Calculations with PBEsol in Quantum ESPRESSO were run for Cs2SnCl6 (Fm-3m) to find the thickness of a film with (110) faces giving a minimum direct gap of 2.65 eV, within 0.01 eV. The available settings were 3.7, 7.3, 11 and 14.6 Å, and no runs were made at other values.

A first run was made at 7.3 Å. It gave 2.91 eV. This came out too high, but one run alone did not show the direction, so a second run followed at 14.6 Å, giving 2.63 eV.

The target lay between the results at 7.3 Å and 14.6 Å, so the next run was made at 11 Å, between the two. It gave 2.65 eV. With this result inside the tolerance, the search was complete after three runs.